We ask what share of Rh replaced by Pt brings the lattice parameter a of AlRh (CsCl type) to 2.9895 Å, allowing a deviation of 0.0010 Å. The answer is sought through calculations with r2SCAN in the unnamed plane-wave code. At our disposal are runs at the settings 0, 6.25, 12.5 and 25 % and at no others, and it is within this set that the answer has to be found.

We begin at 0 %, where the calculation gives 2.9776 Å. The search began at an end of the available settings, where the result proved too low. With every remaining option on the opposite side, the natural next step was 12.5 %, and it produced 2.9891 Å. This lies within the tolerance, and the search ends here.